# The thickness of a film with (11-20) faces needed for a chosen work function in Ti (P6/mmm)

For Ti (P6/mmm), which thickness of a film with (11-20) faces brings the work function to 3.83 eV, within 0.03 eV? We calculate it with PBE, using Quantum ESPRESSO. The available runs are at 4.6, 6.9, 9.1 and 11.4 Å only.

Starting from 11.4 Å, we obtain 4.37 eV. The first run used an end of the available range and gave a value above the target. Only settings on one side remain, so 9.1 Å is run next. It gives 4.34 eV. We moved toward the target but not far enough. The next run, at 6.9 Å, gives 4.33 eV. Good direction, not there yet. Going further to 4.6 Å gives 3.84 eV. That is within the tolerance, so the search stops here.